**Selection by density within a set of crystals of space group P2/m**

The question is which of 12 crystals of space group P2/m has a density of 3.746 g/cm³, within 0.100 g/cm³. The density is calculated one candidate at a time with PBE in VASP.

For every candidate, the mean atomic mass is known in advance. It is listed below.

| candidate | mean atomic mass (u) |
|---|---|
| Zr3HfS8 | 59 |
| Si2Te3 | 88 |
| SnH2 | 40 |
| Al2Cu | 39 |
| SrMgTa3Sb | 129 |
| La2O | 98 |
| Li4TmGe | 45 |
| BaHgI4 | 141 |
| SnTeS4 | 62 |
| Sb2Se5 | 91 |
| Sc4BP3 | 35 |
| PrBe3Si | 39 |

Within crystals of space group P2/m, the mean atomic masses and densities from earlier results mostly rise together. A higher mean atomic mass thus points to a higher density. This guides which candidate is tried next.

1. The calculation for Sc4BP3 comes first. It yields 3.370 g/cm³.
2. Too low, so we move to a higher mean atomic mass. The candidate is Li4TmGe, at 45 u. The calculation yields 3.771 g/cm³.

This crystal meets the requirement. The search ends after two runs.